Here we go through 13 crystals of two elements, calculating the density of one at a time with PBEsol in the unnamed code, until one reaches 9.11 g/cm³ within 0.40 g/cm³. We already know the mean atomic mass of all candidates. It is listed here.

\begin{tabular}{lrr}
\hline
candidate & structure & mean atomic mass (u) \\
\hline
GeSe2 & I-42d & 76.9 \\
MoPb2 & I4/mmm & 170.1 \\
Ca3In & Fm-3m & 58.8 \\
MnO & R-3m & 35.5 \\
Ta2P3 & P-6m2 & 91.0 \\
CuSi2 & I4/mcm & 39.9 \\
Au4W & I4/m & 194.3 \\
Lu4O & Pm-3m & 143.2 \\
Cu2Sn & I4/mmm & 81.9 \\
SrS & rock salt & 59.8 \\
NbW & Cmmm & 138.4 \\
Fe4N & P-43m & 47.5 \\
ZnAs & Pbca & 70.2 \\
\hline
\end{tabular}

The choice is guided by a trend seen in earlier results for crystals of two elements: a higher mean atomic mass mostly means a higher density.

First we calculate NbW and obtain 13.99 g/cm³. This is too high, so we go to a crystal with a lower mean atomic mass: Cu2Sn, whose mean atomic mass is 81.9 u. It gives 8.94 g/cm³. This is the crystal we were after, which ends the search after two runs.